## Matching a wanted mean nearest-neighbour distance among crystals that contain cobalt

I had 8 crystals that contain cobalt and wanted one with a mean nearest-neighbour distance of 2.419 Å, give or take 0.010 Å. Using r2SCAN in VASP, I calculated the mean nearest-neighbour distance for one candidate after another.

For every candidate, the mean atomic mass is already known:

| candidate | mean atomic mass (u) |
|---|---|
| HfCo (CsCl type) | 118.7 |
| MnFe2Co (P4mm) | 56.4 |
| TiCoPtRu (Pmmm) | 100.7 |
| CoBi (NiAs type) | 134.0 |
| Co6NiPt (P-6m2) | 75.9 |
| Zr3CoPd2Ge3 (Amm2) | 84.8 |
| Al3Co (P6_3/mmc) | 35.0 |
| CoNi2O4 (spinel) | 34.3 |

For crystals that contain cobalt, earlier results show a clear tendency: a higher mean atomic mass mostly comes with a larger mean nearest-neighbour distance. I let this guide the choice.

1. I began with Co6NiPt and got 2.461 Å.
2. The result is above the target, so I picked Al3Co, whose mean atomic mass is lower at 35.0 u. It gives 2.413 Å.

So this is the crystal the search was meant to find.